For GaAlP2 (P-4m2), the volume per atom depends on the strain along [100] under uniaxial stress. This search finds the strain along [100] under uniaxial stress that gives a volume per atom of 20.410 Å³, within 0.020 Å³. The calculations are done with rSCAN in VASP 6.6.1. Runs are possible only at the following settings: -1.5, -0.75, 0, +0.75 and +1.5 %.

A first calculation is made at 0 %. It returns 20.344 Å³.
The current value is too low. It is known that stretching a crystal usually gives it more volume. The search therefore moves to +1.5 %, which gives 20.510 Å³.
The last two results define a straight line. This line meets the target at about +0.60 %. The next run uses the nearest setting, +0.75 %, and gives 20.423 Å³.
The target of 20.410 Å³ is reached within the tolerance. The search stops after three runs.

Each run of the workflow has one row in the table below. The rows keep the order of the runs.

```
strain (%)  volume per atom (Å³)
0                         20.344
1.5                       20.510
0.75                      20.423
```